Locating a prescribed band gap within crystals of four elements

The aim is to find, among 10 crystals of four elements, one with a band gap of 1.633 eV, within 0.200 eV. Candidates are calculated one after the other with HSE06 in VASP 6.6.1. The structures used here come from a prior relaxation with PBEsol.

Known beforehand for all candidates is the mean atomic mass, given here:

| candidate | structure | mean atomic mass (u) |
|---|---|---|
| ZnSnPbSe3 | P3m1 | 104.70 |
| GaSb3Te4Se2 | Cm | 110.33 |
| Al3InAs2P2 | P3m1 | 50.94 |
| La2ScInO6 | P2_1/c | 53.36 |
| GaGePbH | P3m1 | 87.64 |
| Zr2SiGeO8 | I-4 | 34.26 |
| Ba2AgIO6 | Fm-3m | 60.54 |
| Cs2SnI5Br | I4mm | 122.10 |
| ScAl2BiO6 | R3 | 40.39 |
| InBAsP | Pmm2 | 57.88 |

For crystals of four elements, earlier results link a higher mean atomic mass to a smaller band gap in most cases. Candidates are chosen with this in mind.

The first candidate is GaGePbH. Its band gap comes out as 0.000 eV. The value is too low. The candidate InBAsP has a lower mean atomic mass, 57.88 u, and its result is 0.000 eV. The result falls short of the target. Next comes Zr2SiGeO8, whose mean atomic mass is lower at 34.26 u. Result: 5.951 eV. Fitting a straight line to the last two points places the target near a mean atomic mass of 51.40 u. Al3InAs2P2, with 50.94 u, is nearest among those left and yields 1.580 eV. This crystal is the one sought, and the search stops after four runs.